**Screening crystals of space group P4/mmm by maximum zone-centre phonon frequency without LO shift**

There are 11 crystals of space group P4/mmm to choose from, and the one wanted has a maximum zone-centre phonon frequency without LO shift of 99.5 cm⁻¹, to within 20.0 cm⁻¹. Its maximum zone-centre phonon frequency without LO shift is found by calculations with PBE in VASP, done for one candidate after another.

Each candidate's mean atomic mass is known in advance and appears in the table below.

```
candidate   mean atomic mass (u)
Zn2NiHg                       98
CuRu3                         92
ZrHfN2                        74
LaGa2BiO6                     58
Al2CoRu                       53
HfTa                         180
Ba2TaAlO6                     58
LaLuGa2O6                     55
IrW                          188
Sr2Hf3PbO9                    71
NbAlSn2O6                     45
```

Earlier results for crystals of space group P4/mmm show that those with a higher mean atomic mass mostly have a lower value of the maximum zone-centre phonon frequency without LO shift. This was used to guide the choice of candidates.

The first candidate is Al2CoRu, and its maximum zone-centre phonon frequency without LO shift comes out as 371.4 cm⁻¹.

The value is too high. The next choice is therefore Zn2NiHg, which has a higher mean atomic mass of 98 u, and its result is 197.5 cm⁻¹.

This is too high, so the next candidate has a higher mean atomic mass: HfTa, with 180 u. It gives 94.0 cm⁻¹.

The result is within the tolerance, which means this crystal is the answer, found after three runs.